**Pressure as a means to set the density of Ba2CdTeS6 (I4/m)**

The question is at which pressure the density of Ba2CdTeS6 (I4/m) reaches 4.558 g/cm³, within 0.020 g/cm³. Calculations with MACE-MPA-0 in MACE answer it. The available runs are limited to 0, 1.5, 3 and 4.5 GPa.

At 0 GPa, the first run gives 4.330 g/cm³. The result so far is too low. Since pressure raises the density, the next setting is 1.5 GPa. It gives 4.449 g/cm³. A straight line through the last two runs reaches the target at about 2.9 GPa. The nearest setting available is 3 GPa. It gives 4.559 g/cm³. With 4.559 g/cm³ at 3 GPa, the target of 4.558 g/cm³ is reached.

The table that follows summarises the runs. Their order is the order of calculation.

```
pressure (GPa)  density (g/cm³)
0                         4.330
1.5                       4.449
3                         4.559
```